The aim was to find which of 16 crystals of space group C222 had a formation energy of -0.736 eV/atom, within 0.100 eV/atom. The formation energy was calculated for one candidate at a time with r2SCAN in the unnamed plane-wave code. Values of mean nearest-neighbour distance for all candidates were available from earlier calculations and are tabulated below.

\begin{tabular}{lr}
\hline
candidate & mean nearest-neighbour distance (Å) \\
\hline
Ti2TaSi6 & 2.56 \\
Ti2MoSi4Ge2 & 2.55 \\
AlGa2In3Sb6 & 2.72 \\
HfTa2Si6 & 2.59 \\
Si2SnO6 & 1.64 \\
Nb2CrSi6 & 2.50 \\
ZnNiSn8 & 2.73 \\
ZrHfMo2O8 & 2.03 \\
TaNb2Ge6 & 2.66 \\
GaInSb2 & 2.90 \\
ZrTi2VSi6Ge2 & 2.56 \\
Al5InP6 & 2.39 \\
TiNb2Si6 & 2.56 \\
Si3Sn9O16 & 1.91 \\
HfSi2O6 & 1.65 \\
ZrSi4GeO12 & 1.64 \\
\hline
\end{tabular}

Earlier results for crystals of space group C222 showed that those with a larger mean nearest-neighbour distance mostly had a higher formation energy. This trend guided the choice of candidates.

The first candidate was Ti2MoSi4Ge2, with a calculated formation energy of -0.422 eV/atom. Too high. A smaller mean nearest-neighbour distance was sought, and Al5InP6, at 2.39 Å, gave -0.680 eV/atom. With this result inside the tolerance, the crystal was identified and no further candidates were examined. The search used two runs.